We seek the pressure at which SrF2 (fluorite) attains a lattice parameter a of 5.60 Å, within 0.01 Å, using PBE calculations in SIESTA. Calculations are, however, available only at 0, 3, 6 and 12 GPa, so the answer must be drawn from these settings alone.

A first calculation at 0 GPa produces 5.86 Å. Because pressure usually shortens the lattice parameters, a value that is too high indicates which side of the range to explore. The next run, at 6 GPa, yields 5.72 Å. A linear estimate from the last two points places the target near 11.1 GPa, so the next run is at 12 GPa, the closest setting available. It gives 5.61 Å. With the target met to within the tolerance, nothing further is required.